## Tuning the lattice parameter a of Ti2TaCu3 (P3m1) by pressure

I want to know at what pressure the lattice parameter a of Ti2TaCu3 (P3m1) comes to 2.669 Å, within 0.005 Å, and I determine this from PBEsol calculations run in VASP. For this check, calculations are possible at 0, 5, 10 and 15 GPa only, and I cannot add intermediate settings.

The first run, at 0 GPa, gives 2.737 Å. Status: the value is too high. From physics, pressure usually shortens the lattice parameters. I therefore ran 10 GPa next, which returned 2.668 Å. This value is acceptable, and I stopped the search. An interpolation between the runs puts the exact value of 2.669 Å at about 9.86 GPa.